This search asks which pressure gives TiRu (CsCl type) a density of 8.842 g/cm³, to within 0.010 g/cm³. Each step is a PBEsol calculation in Quantum ESPRESSO. Each candidate setting must come from this list: 0, 1.5, 3, 4.5 and 6 GPa.

Starting at 0 GPa, we get 8.757 g/cm³.

The value so far is too low. Since pressure raises the density, the next run moves to 3 GPa, which gives 8.867 g/cm³.

Since the runs at 0 GPa and 3 GPa bracket the target, the next one goes to 1.5 GPa, which yields 8.813 g/cm³.

Neither 1.5 GPa nor 3 GPa hits the target within the tolerance, although these neighbouring settings bracket 8.842 g/cm³. The closest result belongs to 3 GPa, at 8.867 g/cm³. Drawing a straight line between the two gives an estimate of about 2.3 GPa for where the target lies.